### Screening crystals of space group P4/mmm for a chosen shear modulus

The task is to find which of 10 crystals of space group P4/mmm has a shear modulus of 121.08 GPa, within 4.00 GPa. The shear modulus is calculated one candidate at a time with MACE-MPA-0 in MACE.

Previous calculations provide the volume per atom of all candidates, as follows:

```
candidate   volume per atom (Å³)
Cu6PdRhN2                  11.59
Ba2ZrHfO6                  15.15
AlGaFe2Co4                 11.75
HfRuPb2O6                  13.68
In2ICl                     39.62
Mg4As2Se                   23.15
TaW2Mo                     16.36
MgZr2P3Cl                  20.36
BaYAu2O5                   15.44
SrZrAl2O6                  10.32
```

The choice is guided by earlier results for crystals of space group P4/mmm: in those, a larger volume per atom mostly came with a lower shear modulus. The search begins with MgZr2P3Cl. Its shear modulus is 56.17 GPa. Since the value falls short, the next candidate is SrZrAl2O6, whose volume per atom of 10.32 Å³ is smaller. The result is 124.41 GPa. That is close enough to 121.08 GPa, so the search stops with this crystal.